## Selecting from crystals of three elements by minimum direct gap

We calculate the minimum direct gap of 11 crystals of three elements one after another, with HSE06@PBE in GPAW 26.7.0, until one lands within 0.20 eV of 3.50 eV. The geometries are those relaxed beforehand with LDA. The mean atomic mass of every candidate is already known:

| candidate | structure | mean atomic mass (u) |
|---|---|---|
| WMoO6 | Imma | 47 |
| Ba2PCl | R-3m | 85 |
| Si2GeN4 | R3m | 26 |
| GaAlP2 | P3m1 | 40 |
| Zr3HfO8 | Pmm2 | 48 |
| Al3GaO6 | R3 | 25 |
| ZrSi3O8 | R3m | 25 |
| KNa5S6 | Amm2 | 29 |
| ZnIn2Te4 | I-4 | 115 |
| TaAlO4 | P-4m2 | 45 |
| Ta3Al3N8 | P-6 | 53 |

In crystals of three elements, a higher mean atomic mass usually comes with a smaller minimum direct gap, according to earlier results. The search relies on this. For KNa5S6, the first candidate, the calculation gives 2.88 eV. The value is too low. Next comes Al3GaO6, with a lower mean atomic mass of 25 u, and it gives 7.10 eV. Since the value is too high, we choose Si2GeN4, whose mean atomic mass is higher at 26 u. Its result is 4.04 eV. No candidate is left to try in the range that matters. The rule guiding the search, together with the results so far, puts the mean atomic mass of the wanted crystal between 26 u and 29 u. The closest value so far is 4.04 eV, for Si2GeN4. The search ends here.